This section concerns the pressure needed for the band gap of MgZn3O4 (Pm) to reach 1.28 eV, within a tolerance of 0.01 eV. I ran WC calculations in Quantum ESPRESSO at successive settings. All calculations start from structures that I relaxed previously with PBE. Calculations can be carried out only at the following settings: 0, 2, 4, 6 and 8 GPa.

The initial calculation at 6 GPa resulted in 1.25 eV. The result is too low, but one point cannot show the direction of change, so I added a run at 8 GPa. This gave 1.28 eV. This is close enough to 1.28 eV to fall within the tolerance, so no further runs were needed.